Searching films that contain tellurium for a wanted ionisation energy

The task is to find, among 12 films that contain tellurium, a crystal with an ionisation energy of 5.07 eV within 0.09 eV. We calculate one candidate after another with HSE06@PBE, using GPAW. The crystal structures come from an earlier relaxation with PBE.

The following table shows the band gap of the candidates, which earlier calculations provide.

```
candidate          crystal structure    film  band gap (eV)
Ga2Te3(010)                       Cc  12.9 Å           1.18
BeTe(11-20)                 wurtzite  12.0 Å           2.98
MgCdTe2(11-20)                  P3m1   9.3 Å           2.67
ZnCd2Te3(11-20)                 P3m1   9.2 Å           2.12
PbTe(110)                  rock salt  13.9 Å           1.28
SnTe(110)                  rock salt  13.6 Å           0.78
Cd2HgTe3(100)                  I-4m2   7.1 Å           1.76
Cd3Te2S(100)                   I-4m2   4.5 Å           2.32
BaTe(110)                  rock salt  17.5 Å           2.02
Rb2TeCl6(111)                  Fm-3m  12.2 Å           3.52
Ge2SnTe2Se(11-20)               P3m1   8.4 Å           1.08
TeO2(010)                 P2_12_12_1   5.1 Å           4.47
```

Among films that contain tellurium, a larger band gap mostly goes with a higher ionisation energy, according to earlier results. This guides which candidate I pick next.

The search opens with SnTe(110), which gives 4.63 eV.

Because the result is too low, we move to a larger band gap and choose PbTe(110) (1.28 eV). Its result is 5.06 eV.

That is close enough to 5.07 eV, and the search ends with this crystal.